### Finding the pressure at which Li8PtO6 (R-3) has the required lattice parameter c

For Li8PtO6 (R-3), the pressure that gives a lattice parameter c of 14.952 Å, within 0.020 Å, is sought here with PET-OMat-S in UPET. The accessible settings are limited to 0, 2.5, 5 and 10 GPa, and no intermediate values can be run.

At 5 GPa, the first run gives 14.825 Å. Physically, pressure usually shortens the lattice parameters. The value so far being too low, the next run uses 2.5 GPa and produces 14.954 Å. That result lies within the tolerance, so the search stops here after two runs. An interpolation between the runs places exactly 14.952 Å at about 2.54 GPa.